Among 14 crystals of two elements, I looked for one with a band gap of 2.1 eV (within 0.2 eV), calculating candidates one by one with r2SCAN+D4 in VASP 6.6.1. For guidance, the table gives the known mean atomic mass of every candidate.

\begin{tabular}{lrr}
\hline
candidate & structure & mean atomic mass (u) \\
\hline
SnSe & rock salt & 98.84 \\
KF & rock salt & 29.05 \\
Ag2O & Pn-3m & 77.25 \\
Ni3Ge & Cu3Au type & 62.18 \\
SrO & zinc blende & 51.81 \\
ZnS & zinc blende & 48.72 \\
GdN & rock salt & 85.63 \\
InP & zinc blende & 72.90 \\
CaO & rock salt & 28.04 \\
KI & CsCl type & 83.00 \\
CuF2 & rutile & 33.85 \\
CeO2 & fluorite & 57.37 \\
PbS & rock salt & 119.63 \\
KCl & rock salt & 37.27 \\
\hline
\end{tabular}

Among crystals of two elements, a higher mean atomic mass has generally gone together with a smaller band gap in earlier results. The selection here is guided accordingly.

1. The first candidate is SrO, with a calculated band gap of 2.9 eV.
2. The value is too high. Moving to a higher mean atomic mass, the next candidate was CeO2, with 57.37 u, and it gave 2.2 eV.

This crystal is therefore the one that was sought.